Which of 8 crystals of space group Cmcm has a maximum zone-centre phonon frequency without LO shift of 506 cm⁻¹ (tolerance 9 cm⁻¹)? Candidates are evaluated sequentially with PBE+D3(BJ) in the unnamed plane-wave code.

Previously calculated mean nearest-neighbour distances for all candidates are as follows.

```
candidate  mean nearest-neighbour distance (Å)
ZrP5                                      2.33
SnPbO3                                    2.18
ZrI5                                      3.02
K2AuF5                                    2.15
PbGeO3                                    2.06
SiPbO3                                    1.96
AuO2                                      1.98
Ta2NiS5                                   2.34
```

The selection is guided by earlier results for crystals of space group Cmcm: in these, the maximum zone-centre phonon frequency without LO shift mostly falls as the mean nearest-neighbour distance rises.

Initial candidate: SnPbO3, with 602 cm⁻¹. Since the result is too high, the next candidate has a larger mean nearest-neighbour distance. ZrP5, with 2.33 Å, gives 503 cm⁻¹. With this result, the crystal matching the target of 506 cm⁻¹ is found.